The question here is which strain along [100] under uniaxial stress gives SnPb2O3 (P2_1/m) a volume per atom of 19.11 Å³, within 0.03 Å³. We calculate the volume per atom with rev-vdW-DF2, using VASP. Only the settings -3.6, -2.4, -1.2 and 0 % are open to us for calculations.

We begin with a run at 0 %, which gives 19.65 Å³.

So far the result is too high. We know that stretching a crystal usually gives it more volume. This points to -1.2 %, which yields 19.47 Å³.

A straight line through the last two runs reaches the target at about -3.6 %. The nearest available setting is -3.6 %, which gives 19.12 Å³.

Since the value is within the tolerance, the search ends.